We have been determining, by calculation with PBEsol+D3 in SIESTA, which biaxial strain in the (0001) plane gives Te (P3_121) a density of 6.65 g/cm³ to within 0.01 g/cm³. Only the settings -0.75, 0, +0.75 and +1.5 % were available for runs, and no values between them have been computed.

At 0 %, the first calculation returned 6.69 g/cm³. The value obtained so far was too high, and since stretching a crystal usually lowers its density, the search moved to +1.5 %, which gave 6.57 g/cm³. Drawing a straight line through the two most recent results puts the target near +0.50 %. We therefore chose +0.75 %, which is as close as the settings allow, and found 6.63 g/cm³. With the neighbouring settings 0 % and +0.75 % bracketing the target of 6.65 g/cm³ but neither result within the tolerance, the search concluded without success. Of the two, +0.75 % came nearest, at 6.63 g/cm³. Linear interpolation between them gives an estimate of about +0.50 %.